Among 8 crystals of space group I4_1/amd, the target is a maximum atomic spin moment of 0.52 μB to within 0.09 μB. Calculations use PBEsol in GPAW and treat one candidate at a time.

The table below lists the mean nearest-neighbour distance of every candidate, taken from earlier calculations.

```
candidate  mean nearest-neighbour distance (Å)
MgFe2O4                                 1.9901
Cu2SiO4                                 1.7375
CaTi2S4                                 2.4487
FeCo                                    2.4515
Cu2OF2                                  1.9072
FePt                                    2.6522
FeNi                                    2.4828
VO2                                     1.9096
```

For crystals of space group I4_1/amd, earlier results indicate that the maximum atomic spin moment is mostly larger where the mean nearest-neighbour distance is larger. The choice of candidates follows this trend. The search begins with FePt, which gives 2.83 μB. That is too high, so a crystal with a smaller mean nearest-neighbour distance comes next: MgFe2O4, with a mean nearest-neighbour distance of 1.9901 Å. It gives 3.73 μB. Contrary to the rule of thumb, MgFe2O4 lies further from the target than the previous candidate. The mean nearest-neighbour distance evidently does not decide the outcome alone, and the search goes on. Since the value is above the target, the next candidate has a smaller mean nearest-neighbour distance: Cu2SiO4 at 1.7375 Å, giving 0.59 μB. This value matches the target of 0.52 μB within the tolerance, so the search ends with this crystal.